This section asks which share of Hf replaced by Ti gives HfO2 (P4_2/nmc) a refractive index of 2.25, within 0.03. Each run is a PBEsol calculation in VASP. Runs can be carried out at 0, 25, 50, 75 and 100 % but not in between or beyond these settings.

We start at 25 %, which gives 2.34. The result lies above the target. To learn which way to go, we add a run at 75 %, which gives 2.66.

A linear estimate from the last two results puts the target near 11 %. We therefore run at 0 %, the closest available setting, and obtain 2.27. This meets the tolerance, and the search ends here, having taken three runs in total.

The runs discussed so far are gathered below, listed in the sequence in which they were done.

```json
[
  {"share replaced (%)": 25, "long-wavelength refractive index": 2.34},
  {"share replaced (%)": 75, "long-wavelength refractive index": 2.66},
  {"share replaced (%)": 0, "long-wavelength refractive index": 2.27}
]
```